Calculations with PBE, run in GPAW, can tell us at which pressure the lattice parameter c of AlGa3 (I4/mmm) comes to 8.00 Å, within a tolerance of 0.02 Å. It helps to keep in mind that the calculations cover just 0, 4, 8 and 16 GPa, and nothing beyond these settings.

The first run, at 0 GPa, gives 8.29 Å. It is known that pressure usually shortens the lattice parameters. Because the result obtained so far is too high, the next run uses 8 GPa, and it yields 8.01 Å. This is close enough to the target of 8.00 Å, so the search stops after two runs.